Selection of a crystal with a required band gap from crystals of space group C2/c

Which of 12 crystals of space group C2/c has a band gap of 4.8 eV, to within 0.2 eV? Candidates are calculated one after another with LAK in VASP. Relaxation of the crystal structures had been carried out beforehand with r2SCAN. Each candidate is listed below with its previously known mean atomic mass.

| candidate | mean atomic mass (u) |
|---|---|
| RhRu2 | 102 |
| Sc3Ga2InN6 | 39 |
| AgAuPt | 167 |
| NaFeSn2O6 | 41 |
| ZrTi2N3 | 38 |
| Hf2N2O | 80 |
| YTaO4 | 56 |
| Ta2O5 | 63 |
| NaCaBO3 | 20 |
| NaCdBO3 | 32 |
| NaMgBO3 | 18 |
| YScSi2O7 | 27 |

In earlier results for crystals of space group C2/c, those with a higher mean atomic mass have, for the most part, a smaller band gap. The selection of candidates takes this into account.

For the first candidate, Ta2O5, the calculation yields 3.8 eV. This lies below the target. With its lower mean atomic mass of 41 u, NaFeSn2O6 is calculated next and gives 1.9 eV. The result for NaFeSn2O6 moved away from the target, contrary to the rule of thumb, which shows that the mean atomic mass alone does not decide the outcome. The search continues. With the value too low, NaMgBO3 is chosen next for its lower mean atomic mass of 18 u. The calculation returns 4.8 eV. The deviation from the target is within the tolerance, which identifies this crystal as the one sought.